Screening crystals that contain titanium for a target mean nearest-neighbour distance

Among 10 crystals that contain titanium, one with a mean nearest-neighbour distance of 2.637 Å, within 0.030 Å, is sought. Calculations with vdW-DF3-opt2 in Quantum ESPRESSO are run one candidate at a time. The table below gives the mean atomic mass of each candidate, which is already known.

| candidate | structure | mean atomic mass (u) |
|---|---|---|
| TiGeN2O | Cc | 32.90 |
| TiNb2SiC4 | P3m1 | 38.73 |
| HfTi3Ge2 | I4mm | 77.89 |
| Ti3Mo2 | R-3m | 67.10 |
| TiTaMoC3 | P3m1 | 60.13 |
| ZrTi3Ge2 | I4mm | 63.35 |
| TiAlPt2 | P4/mmm | 116.25 |
| TiSiC2 | Pmc2_1 | 24.99 |
| Ti4CN3 | Cmmm | 30.69 |
| TiTaNb2C4 | P3m1 | 57.83 |

Earlier results for crystals that contain titanium show a trend. Those with a higher mean atomic mass mostly have a larger mean nearest-neighbour distance. We use this to guide the choice.

We start with TiSiC2, which gives 1.914 Å. This is too low, so the next candidate has a higher mean atomic mass: HfTi3Ge2, with 77.89 u. It gives 2.672 Å. By a linear estimate, the target needs a mean atomic mass of about 75.45 u. Among the remaining crystals, Ti3Mo2 is closest at 67.10 u. Its result is 2.637 Å. This is the crystal we were looking for. No more candidates are needed.